# Matching the density of Si5GeN8 (R-3m) to a target value through the pressure

Calculations with PBE in VASP 6.6.1 are used to find the pressure at which Si5GeN8 (R-3m) has a density of 4.442 g/cm³, to within 0.005 g/cm³. Calculations are available for 0, 1.5, 3 and 6 GPa only.

Starting at 0 GPa, a value of 4.418 g/cm³ is obtained. It is known that pressure raises the density. As the current value is too low, 3 GPa is run next and gives 4.464 g/cm³. The target is estimated at about 1.6 GPa by a straight line through the last two points. A run at 1.5 GPa, the nearest available setting, gives 4.441 g/cm³. This result lies within the tolerance, so no further runs are made.